This search asks which shear strain between [110] and [001] gives TaCo2Ru (P4/mmm) a mean nearest-neighbour distance of 2.6074 Å, within 0.0030 Å. The calculations are done with MACE-MPA-0 in MACE 0.3.16. Runs can be done at 0, +1.8, +3.6 and +5.4 %, but not at any setting in between or beyond.

The first run, at 0 %, gives 2.6404 Å. The value from the first run, taken at one end of the settings, is too high. Settings on one side are all that is left to try. Next comes +1.8 %, giving 2.6237 Å. From a straight line through the two latest results, the target should be reached at about +3.6 %. Running at +3.6 %, the nearest option, gives 2.6069 Å. This result is close enough, so no further runs are needed.